# Finding a target ionisation energy among films that contain oxygen

This search goes through 10 films that contain oxygen, calculating the ionisation energy of each in turn with PBEsol+U in SIESTA 5.4.2, until one reaches 5.736 eV within 0.100 eV. Geometries come from an earlier relaxation with PBEsol.

Earlier calculations give the band gap of each candidate:

| candidate | crystal structure | film | band gap (eV) |
|---|---|---|---|
| TiO2(110) | P4_2/mnm | 6.5 Å | 2.67 |
| MgTi2O5(001) | Cmcm | 15.0 Å | 2.74 |
| ZrTiO4(010) | P2/c | 5.1 Å | 3.91 |
| HfTiO4(100) | Pmn2_1 | 3.9 Å | 4.49 |
| BaSrTiSnO6(100) | I-4 | 11.3 Å | 2.45 |
| AlInCu2O4(11-20) | P-3m1 | 4.6 Å | 0.61 |
| TiSiO4(100) | Cmmm | 12.5 Å | 1.60 |
| ScInCu2O4(010) | C2/m | 8.1 Å | 0.98 |
| TiSnO4(100) | Pmn2_1 | 4.6 Å | 1.66 |
| Cs2CuAuO2(010) | C2/m | 5.8 Å | 1.51 |

Guiding the choice is a trend from earlier results for films that contain oxygen: those with a larger band gap mostly have a higher ionisation energy.

With Cs2CuAuO2(010) as the starting point, the result is 2.054 eV. With the value too low, ZrTiO4(010) is tried next for its larger band gap of 3.91 eV. Result: 7.902 eV. Linear estimate: a band gap near 3.02 eV. The closest remaining candidate is MgTi2O5(001) at 2.74 eV, which yields 5.801 eV. This is the crystal that was looked for. It meets 5.736 eV, and the search needed three runs.